One at a time, 16 ruthenium-doped crystals are calculated with r2SCAN in the unnamed plane-wave code until one shows a substitution energy of 6.0 eV, within 0.3 eV.

Earlier calculations provide the distance to the site's neighbours for every candidate, as collected in the following table.

| candidate | crystal structure | defect | mean distance to neighbours (Å) |
|---|---|---|---|
| SnS2 | Fd-3m | Ru-doped, cell of 24 atoms | 2.4022 |
| FeNi3 | Cu3Au type | Ru-doped, cell of 32 atoms | 2.5147 |
| MoP2 | Cmc2_1 | Ru-doped, cell of 36 atoms | 2.4931 |
| TaCo2 | cubic Laves | Ru-doped, cell of 24 atoms | 2.4574 |
| TiCoNiSi6 | P3m1 | Ru-doped, cell of 36 atoms | 2.3893 |
| TiCo3Rh3Mo | P4mm | Ru-doped, cell of 32 atoms | 2.6167 |
| Ta2O5 | Cmmm | Ru-doped, cell of 28 atoms | 1.9448 |
| Ta3N5 | Cmcm | Ru-doped, cell of 48 atoms | 2.0636 |
| ZrV2 | cubic Laves | Ru-doped, cell of 24 atoms | 2.5449 |
| LiTaO3 | R3c | Ru-doped, cell of 40 atoms | 2.1284 |
| NbN | WC type | Ru-doped, cell of 36 atoms | 2.3172 |
| Al2O3 | R-3c | Ru-doped, cell of 70 atoms | 2.0281 |
| CuRh2Si | Heusler | Ru-doped, cell of 32 atoms | 2.5159 |
| LiLa2FeO6 | R-3 | Ru-doped, cell of 40 atoms | 1.9367 |
| WMoO4 | – | Ru-doped, sheet, cell of 36 atoms | 2.1917 |
| PbSe | rock salt | Ru-doped, cell of 54 atoms | 2.6311 |

For ruthenium-doped crystals, earlier results indicate that the substitution energy is mostly lower where the distance to the site's neighbours is larger. The search uses this as a guide.

To begin with, Ru-doped Al2O3 is calculated and yields 7.1 eV. That is too high, so a crystal with a larger distance to the site's neighbours comes next: Ru-doped LiTaO3, whose distance to the site's neighbours is 2.1284 Å. It gives 5.8 eV. Since this is within the tolerance of the target value, this crystal is the one that was looked for, found after two runs.